# SnC (zinc blende): setting the volume per atom by share of C replaced by Ge

For SnC (zinc blende), the question is which share of C replaced by Ge gives a volume per atom of 28.14 Å³, to within 0.60 Å³. It is answered with PET-OMAD-S calculations in UPET 0.3.1. No settings other than 0, 25, 50, 75 and 100 % are available for calculation.

First run: 21.63 Å³ at 50 %. The result falls short of the target. To find the direction, a second run is made at 25 %, which gives 18.72 Å³.

That moved away from the target. Going the other way, to 75 %, gives 24.89 Å³. Moving on in the same direction to 100 % gives 28.51 Å³. This is within the tolerance, so the search ends.